This section describes a search among 8 crystals that contain cobalt for a maximum atomic spin moment of 1.94 μB, with a tolerance of 0.02 μB. Calculations are performed with HISS in the unnamed plane-wave code, one candidate at a time. Prior to these calculations, all structures were relaxed with PBEsol.

For each candidate, the density of states near the Fermi level obtained in earlier calculations is shown below.

| candidate | DOS within 0.2 eV of the Fermi level (states/eV per atom) |
|---|---|
| CoCu8 (I4/mmm) | 0.2 |
| MnCoGe (P6_3/mmc) | 0.2 |
| Co3Mo (P6_3/mmc) | 0.4 |
| Sc2AlCo (P4/mmm) | 0.3 |
| Sc2GaCo (P4/mmm) | 0.3 |
| Sc2InCo (P4/mmm) | 0.3 |
| Co3As (Pm-3n) | 0.2 |
| CoNi8 (I4/mmm) | 0.2 |

Earlier results for crystals that contain cobalt show that those with a higher density of states near the Fermi level mostly have a smaller maximum atomic spin moment. This is used to guide the choice of candidates.

A first calculation is made for Sc2AlCo, yielding 1.72 μB.

The last result falls short of the target. A candidate with a lower density of states near the Fermi level is therefore calculated: CoCu8 (0.2 states/eV per atom), which yields 1.94 μB.

This crystal is therefore accepted as the one looked for, and the search is concluded.